The question is at which biaxial strain in its plane the density of states near the Fermi level of NbMoTe2Se2 (single layer) reaches 0.517 states/eV per atom, to within 0.007 states/eV per atom. Calculations with VASP at the LDA level are used to answer it. All structures had been relaxed beforehand at the PBEsol level. Calculations are, however, available only at -3, -1.5, 0, +1.5 and +3 %, so the answer must be drawn from these settings alone.

At −3 %, the calculation yields 0.387 states/eV per atom. 0 % is taken next, because the first run, made at the outermost setting, returned a value that was too low and so left only one direction open. The value at 0 % is 0.480 states/eV per atom. On a linear estimate, the target should be met at approximately +1.2 %. The closest setting on offer is +1.5 %, and there the result is 0.488 states/eV per atom. Continuing in the same direction to +3 %, one obtains 0.520 states/eV per atom. The result lies within the tolerance, so no further runs are needed.

All the runs discussed in this section are collected below, in order of execution.

| strain (%) | DOS within 0.2 eV of the Fermi level (states/eV per atom) |
|---|---|
| −3 | 0.387 |
| 0 | 0.480 |
| 1.5 | 0.488 |
| 3 | 0.520 |